# Worked exercise: searching crystals that contain mercury for a given transverse speed of sound

We are given 12 crystals that contain mercury. We look for one whose transverse speed of sound equals 1.894 km/s to within 0.020 km/s. Each candidate is calculated separately with PET-MAD-S 1.6 in UPET. Before starting, we collect the mean nearest-neighbour distance of each candidate. These results come from earlier calculations and appear in the table below.

```
candidate,structure,mean nearest-neighbour distance (Å)
NaHgAsS3,Cc,2.386
Hg5Se4S,R3m,2.650
Cu3AgHg2Sn2Te8,C2,2.654
MgCdHgSe3,P3m1,2.622
Cd4Hg2Te4SeS,C2,2.720
HgZnTe2,R3m,2.696
LiCuHgPbTe4,I-4,2.667
Hg6TeSe3S2,Pm,2.635
LaCdHg2,Heusler,3.180
ZnHg2Te2S,Cm,2.526
HgSnPN,P3m1,2.227
HgCdTe2,P3m1,2.841
```

Among crystals that contain mercury, a larger mean nearest-neighbour distance mostly goes with a lower transverse speed of sound. This is known from earlier results. It helps us choose the next candidate. A first calculation for LiCuHgPbTe4 yields a transverse speed of sound of 1.246 km/s. Too low. Next comes HgSnPN, with a smaller mean nearest-neighbour distance of 2.227 Å. It yields 1.888 km/s. The result agrees with the target 1.894 km/s within the tolerance. The search ends with this crystal after two runs.